Calculations with PET-MAD-S 1.6 in UPET are performed on one candidate at a time to find which of 12 films that contain indium has a surface energy of 1.50 J/m², within 0.04 J/m².

The following table lists the candidates together with their mean nearest-neighbour distance, taken from earlier calculations.

```
candidate,crystal structure,film,mean nearest-neighbour distance (Å)
Na3In2CoO6(010),C2/m,9.4 Å,2.08
In2BAsP2(100),I-4m2,5.7 Å,2.29
InAlN2(010),Pna2_1,6.6 Å,1.89
In5SbAs2P2(100),I-4m2,6.4 Å,2.60
InN(110),zinc blende,8.8 Å,2.11
In3SbAsP(010),Cm,8.7 Å,2.60
InAg3(11-20),P-6m2,7.7 Å,2.82
AlIn2Sb3(010),Imm2,20.3 Å,2.72
YSc2In2N5(010),Imm2,4.6 Å,2.25
InCuSe2(100),Pmn2_1,6.2 Å,2.43
InAs(001),rock salt,16.9 Å,2.79
In2Ag(101),I4/mcm,4.5 Å,2.84
```

Among films that contain indium, a larger mean nearest-neighbour distance has been found in earlier results to go mostly with a lower surface energy, and the selection was guided accordingly.

The search is begun with InAs(001), giving 0.39 J/m². The result lies below the target. Accordingly, Na3In2CoO6(010), whose mean nearest-neighbour distance of 2.08 Å is smaller, is calculated next and gives 1.51 J/m². This crystal meets the target within the tolerance and is thus the one being looked for.